This section looks for the biaxial strain in the (001) plane at which the density of Si (diamond) comes to 2.287 g/cm³ (to within 0.004 g/cm³). The calculations use r2SCAN in VASP. A run may be requested at -1, 0, +1 and +2 %, but not at any other setting.

Starting at 0 %, we obtain 2.318 g/cm³.
The value so far is too high. Since stretching a crystal usually lowers its density, the next setting to try is +2 %, which gives 2.261 g/cm³.
A linear estimate from the last two runs puts the target at roughly +1.1 %. We therefore run at +1 %, the closest available setting, and obtain 2.289 g/cm³.
The result falls within the tolerance, so no further runs are needed. In all, three runs were made.